# Targeting a given maximum zone-centre phonon frequency without LO shift within crystals that contain sulfur

Target: a maximum zone-centre phonon frequency without LO shift of 1362.0 cm⁻¹ within 100.0 cm⁻¹, among 9 crystals that contain sulfur. Each candidate was calculated individually with r2SCAN+D3(BJ) using the unnamed plane-wave code.

The mean atomic mass of each candidate, known beforehand, is listed below.

```
candidate         mean atomic mass (u)
NiS2 (CdI2 type)                 40.94
As3PS6 (Pm)                      44.81
H4CSN2 (Pnma)                     9.51
HfSnSe2S2 (P3m1)                 86.54
CdS (P6_3mc)                     72.23
SO2 (Aea2)                       21.35
Zr3SeS5 (R3)                     56.99
H2C6S2I2O (P-1)                  31.38
C4S3Br4 (P-1)                    42.17
```

Earlier results for crystals that contain sulfur show that those with a higher mean atomic mass mostly have a lower maximum zone-centre phonon frequency without LO shift. This trend guided the choice of candidates.

For CdS, the first candidate, the calculated maximum zone-centre phonon frequency without LO shift is 302.4 cm⁻¹.

The result is too low. The next candidate, Zr3SeS5, has a lower mean atomic mass (56.99 u) and gives 324.2 cm⁻¹.

Too low. Moving to a lower mean atomic mass, the next candidate is NiS2 (40.94 u), which yields 364.6 cm⁻¹.

This is below the target, so a crystal with a lower mean atomic mass was chosen next: SO2, whose mean atomic mass is 21.35 u. It gives 1321.5 cm⁻¹.

This crystal is the one sought, and the search ends after four runs.